Selection among crystals of space group C2/m by longitudinal speed of sound

The aim is to find, among 9 crystals of space group C2/m, a crystal whose longitudinal speed of sound equals 7.4 km/s to within 0.1 km/s. Candidates are evaluated successively by MACE-MPA-0 calculations with MACE 0.3.16.

For every candidate, the mean atomic mass is available beforehand and is summarized in the table.

| candidate | mean atomic mass (u) |
|---|---|
| LiLa3Au2O6 | 76.13 |
| Pt6Si3Ge | 132.74 |
| ZrTi2MoSi4 | 49.41 |
| ZrTi2MoC4 | 41.37 |
| ZrTi2MoGe4 | 71.68 |
| ZrNbCo4Si4 | 53.22 |
| HfTi5N6 | 41.82 |
| SrRuO3 | 47.34 |
| LaYRu4As4 | 93.18 |

Among crystals of space group C2/m, previous calculations indicate that a higher mean atomic mass generally accompanies a lower longitudinal speed of sound, and the selection is made accordingly.

1. The first candidate is HfTi5N6, with a calculated longitudinal speed of sound of 8.0 km/s.
2. The result being too high, the search proceeds to ZrNbCo4Si4, whose mean atomic mass of 53.22 u is higher. It returns 7.4 km/s.

This identifies the crystal sought, and no further candidates need to be examined.